Search among crystals of space group I4/m for a given elastic constant C33

Which of 10 crystals of space group I4/m has an elastic constant C33 of 59 GPa within 9 GPa is determined by PET-OMat-S+D3(BJ) calculations in UPET 0.3.1, one candidate at a time.

Each candidate's volume per atom, as obtained in earlier calculations, is given in the table.

```
candidate   volume per atom (Å³)
Cs2ZnPbBr6                 34.80
Cs2SrZnBr6                 34.94
Sc4InN5                    11.52
In2Te5                     33.50
NbF5                       14.89
TaF5                       14.67
AsF5                       13.67
BiF5                       15.67
PF5                        12.43
Ga2Te5                     30.29
```

Earlier results for crystals of space group I4/m show that those with a larger volume per atom mostly have a lower elastic constant C33, which guides the choice.

The first candidate is TaF5, with an elastic constant C33 of 255 GPa.

To lower the result, In2Te5 is chosen for its larger volume per atom of 33.50 Å³. It gives 60 GPa.

This lies within tolerance, so this crystal is the one sought.